## Strain along [111] under uniaxial stress needed to reach a target density for IrSb3 (Im-3)

At which strain along [111] under uniaxial stress does the density of IrSb3 (Im-3) reach 9.336 g/cm³, within 0.005 g/cm³? Calculations with AM05 in VASP 6.6.1 answer this. At settings other than -2.4, -1.6, -0.8 and 0 %, no runs can be done.

A first calculation at 0 % returns 9.303 g/cm³. It is known that stretching a crystal usually lowers its density. With the current value too low, that points to −0.8 %, and the run there gives 9.335 g/cm³. The target of 9.336 g/cm³ is met within the tolerance, and the search is complete after two runs.